Calculations with r2SCAN in VASP 6.6.1 were used to determine at which biaxial strain in the (0001) plane the mean nearest-neighbour distance of YAgSn (P6_3mc) came to 2.89 Å, within 0.01 Å. Runs could be performed only at 0, +1.2, +2.4 and +3.6 %.

The first run, at +1.2 %, gave 2.92 Å.
At this stage the result was too high. It is known that stretching a crystal usually moves its atoms apart, so the search moved to 0 %. There the value was 2.89 Å.
The result lay within the tolerance of the target, so the search for 2.89 Å was complete after two runs.